## A search among crystals of space group R3m that contain sulfur for a given band gap

To find a crystal among 10 crystals of space group R3m that contain sulfur whose band gap equals 2.67 eV within 0.03 eV, we calculated the band gap candidate by candidate using LDA in SIESTA 5.4.2.

Each candidate's mean atomic mass was known beforehand and is given in the table below.

| candidate | mean atomic mass (u) |
|---|---|
| Hg2SnPb2S5 | 109 |
| Mg4Se3S | 46 |
| SnS | 75 |
| Sb2TeSeS | 96 |
| PbSb2Te2S2 | 110 |
| Zn2HgS3 | 71 |
| Cd2SnPb2S5 | 92 |
| InS | 73 |
| CuPbTeS | 108 |
| Zn2SnPb2S5 | 82 |

Earlier results for crystals of space group R3m that contain sulfur show that those with a higher mean atomic mass mostly have a smaller band gap, and this trend guided the choice among the candidates.

The initial calculation, for Sb2TeSeS, gives 0.33 eV.

This is below the target, so we turned to a crystal with a lower mean atomic mass, namely Mg4Se3S (46 u), which gives 2.69 eV.

Its value matches the target of 2.67 eV within the tolerance, so this is the crystal that was sought.